For Cd (hcp), the pressure is varied until the volume per atom is within 0.100 Å³ of 20.861 Å³. All runs use PBEsol in VASP. The data set contains runs at 0, 2, 4 and 8 GPa and at no other settings.

A first calculation at 8 GPa gives 18.916 Å³. Value so far: too low. Physically, pressure lowers the volume per atom. The search therefore moves to 4 GPa, with the result 19.770 Å³. The last two runs, joined by a straight line, give an estimate of −1.1 GPa. At 0 GPa, the nearest setting available, the result is 20.912 Å³. That lies within the tolerance, so no further runs are made.